For La2AlGaO6 (R-3), the task is to tune the pressure until the mean nearest-neighbour distance is 1.991 Å to within 0.003 Å. The calculations were done with MACE-MPA-0 in MACE. Keep in mind that runs are only possible at 0, 5, 10, 15 and 20 GPa, so the answer has to be one of those settings.

The first run, at 0 GPa, gives 2.035 Å. The current value is too high, and pressure usually brings the atoms closer together. That makes 10 GPa the sensible next step. It gave 2.004 Å.

A straight-line fit to the last two runs points to about 14.2 GPa. The nearest setting is 15 GPa, with a result of 1.991 Å. That sits within the tolerance of the target, so no further runs are needed. Total: three runs.